**Target volume per atom for Ti2SiGe (C2/m) through adjustment of the biaxial strain in the (100) plane**

This section describes a search: at which biaxial strain in the (100) plane does the volume per atom of Ti2SiGe (C2/m) come to 15.59 Å³, within 0.01 Å³? The calculations were done with PET-OMat-S, using UPET. The choice is limited to -1, -0.5, 0, +0.5 and +1 %. Runs at other settings are not possible.

A first run at 0 % yields 15.46 Å³. The result so far is too low, and stretching a crystal usually gives it more volume. On that basis the search continues with +0.5 %, which returns 15.53 Å³. The last two points, joined by a straight line, suggest about +0.93 %. We take the nearest available setting, +1 %, which gives 15.59 Å³. That is close enough to the target of 15.59 Å³, and the search stops after three runs.